Goal: a lattice parameter c of 6.56 Å (within 0.01 Å) for ScTaC2 (Pmmn), to be reached by adjusting the share of C replaced by B. All runs used r2SCAN in VASP 6.6.1. Only the settings 0, 6.25, 12.5 and 25 % were available for runs.

A first calculation at 6.25 % gave 6.49 Å. Too low. With only one point the direction was not known, so a second run followed at 12.5 %, giving 6.50 Å. The change went toward the target but did not reach it. A run further on, at 25 %, gave 6.55 Å. That met the target within the tolerance. The search was closed after three runs.